At what biaxial strain in the (100) plane does the volume per atom of TaNb2C3 (Immm) reach 11.348 Å³, within 0.020 Å³? To be settled by MACE-MPA-0 calculations in MACE 0.3.16. We are restricted to -3.6, -2.4, -1.2 and 0 %. Any other setting cannot be run.

Starting at −3.6 % gives 10.871 Å³. As the value is too low and stretching a crystal usually gives it more volume, the search moves to −1.2 %. This gives 11.186 Å³. The last two runs, joined by a straight line, meet the target at roughly 0.0 %. Using 0 %, the nearest available, gives 11.352 Å³. Result at 0 % is 11.352 Å³, which is within tolerance. Stopping here, three runs in all.